Here is how I found the biaxial strain in the (001) plane at which Al2Se2BrCl (Pmm2) has a static permittivity of 26, to within 1. All runs were done with PBE+D3(BJ) in VASP. I should add that I can only run the calculations at -2.4, -1.2, 0, +1.2 and +2.4 % and at nothing in between.

The first run, at 0 %, gave 14. Since the result was too low and one point alone gives no direction, I added a run at -1.2 %, which came out at 12. The change went the wrong way, so I turned around and ran +1.2 %. That gave 17. That step went the right way but not far enough, so I went further on to +2.4 %, which gave 26. Since this lies within the tolerance, the search was complete after four runs.